This memo sets out a search for the share of K replaced by Rb giving KF (rock salt) a lattice parameter a of 5.5713 Å within 0.0200 Å, using r2SCAN calculations in the unnamed plane-wave code. Calculations can only be run at the following settings: 0, 16.7, 66.7, 83.3 and 100 %.

A first calculation at 66.7 % yields 5.5353 Å. The result falls short of the target, but one run cannot show the trend. A second run at 0 % gives 5.3182 Å. Drawing a straight line through the two most recent results puts the target near 78 %. At 83.3 %, the closest available setting, the result is 5.5851 Å. That is close enough to the target, and the search stops at this point.